Finding a target density for Li2ZrTeO6 (R3) by varying the biaxial strain in the (0001) plane

Our question is simple to state: what biaxial strain in the (0001) plane brings the density of Li2ZrTeO6 (R3) to 4.914 g/cm³, to within 0.010 g/cm³? Calculations with SevenNet-0 in SevenNet 0.13.0 will tell us. Runs are available at -1.6, -0.8, 0, +0.8 and +1.6 % and at no other settings.

Our starting point is 0 %, which gives 4.891 g/cm³. The value so far is too low. We know that stretching a crystal usually lowers its density, so the next setting to try is −0.8 %. It gives 4.939 g/cm³. This search does not succeed. The neighbouring settings −0.8 % and 0 % give results on either side of the target of 4.914 g/cm³, but both are outside the tolerance. The closer result belongs to 0 %, at 4.891 g/cm³. Joining the two results with a straight line, we would expect the target at about −0.38 %.